The question is at which biaxial strain in the (0001) plane the volume per atom of Si2GeSnC2 (P3m1) reaches 16.158 Å³, within 0.030 Å³. Calculations with PET-OMat-S in UPET answer it. No settings other than 0, +0.75, +1.5 and +2.25 % were accessible to the calculations.

Starting at +2.25 %, the result is 16.345 Å³.

The value so far is too high. Since stretching a crystal usually gives it more volume, the next setting is +0.75 %, which gives 15.969 Å³.

A straight line through the last two runs reaches the target at about +1.50 %. The nearest available setting, +1.5 %, gives 16.155 Å³.

This lies within the tolerance, and the search ends after three runs.